### Tuning the strain normal to the plane of SrZrO3 (I4/mcm) by biaxial strain in the (001) plane

At which biaxial strain in the (001) plane does the strain normal to the plane of SrZrO3 (I4/mcm) come to −0.6 %? The tolerance is 0.1 %. Runs are done with CHGNet 0.3.0+D3(BJ) in the chgnet package. The choice is limited to -2.4, -1.2, +1.2 and +2.4 %. Runs at other settings are not possible.

At −1.2 %, the first calculation gives 0.6 %.

The value so far is too high. It is known that a crystal that is stretched in a plane usually gets thinner across it. So the next setting is +1.2 %. It gives −0.6 %. The target was −0.6 %. This result is within the tolerance. No further runs are needed.